## Picking a candidate from crystals that contain tellurium by density

Among 13 crystals that contain tellurium, we want one whose density is 6.5 g/cm³, within 0.2 g/cm³. The density is calculated for each candidate in turn, with PET-MAD-S 1.6+D3(BJ) in UPET.

We already have the mean atomic mass for all candidates, as shown in the table.

| candidate | structure | mean atomic mass (u) |
|---|---|---|
| Bi2TeSe2 | R-3m | 141 |
| TiTeO4 | Cmmm | 40 |
| Al4Te2SeS | P3 | 59 |
| ScBiTeSe2 | R3m | 108 |
| Al8Te2Se3S3 | P3m1 | 50 |
| GaSb3Te2Se4 | Cm | 101 |
| BiSbTe3 | C2/m | 143 |
| Zn2Cd3Te3S2 | R3m | 91 |
| Bi6Te3Se4S2 | C2/m | 134 |
| Zn5HgTe6 | Cm | 108 |
| W4TeSe7 | P3m1 | 118 |
| Cd2TeSe | P3m1 | 108 |
| Nb4SiTe4 | Pbam | 101 |

Earlier work on crystals that contain tellurium gives a useful rule of thumb: higher mean atomic mass, mostly higher density. That is what steers the next pick. Our first run is on Bi6Te3Se4S2, which gives 7.4 g/cm³. Since the value is too high, we try W4TeSe7, which has a lower mean atomic mass of 118 u. Result: 9.2 g/cm³. That went the wrong way. W4TeSe7 does not follow the rule of thumb, which tells us mean atomic mass is not all that counts. On with the search. Since the value is too high, we try Al4Te2SeS, which has a lower mean atomic mass of 59 u. Result: 3.6 g/cm³. The straight line through the two most recent results hits the target at about 90 u in mean atomic mass. Nearest remaining is Zn2Cd3Te3S2, at 91 u, giving 5.4 g/cm³. We fell short, so the next pick has a higher mean atomic mass. That is ScBiTeSe2, with 108 u, giving 6.4 g/cm³. This one is within tolerance: ScBiTeSe2 comes out at 6.4 g/cm³ against a target of 6.5 g/cm³, found in five runs.